I need the share of W replaced by Au at which W (bcc) has a mean nearest-neighbour distance of 2.734 Å, with a tolerance of 0.005 Å. To find it I ran PBEsol calculations in GPAW at several settings. For this check, calculations are possible at 0, 25, 50, 75 and 100 % only, and I cannot add intermediate settings.

A first calculation at 75 % yields 2.794 Å. The result lies above the target. To see which way the value moves, I made a second run at 50 %. It comes out at 2.773 Å.

A linear estimate from the last two points puts the target near 4 %. I ran the closest setting, 0 %, and got 2.732 Å. This value is acceptable, and I stopped the search.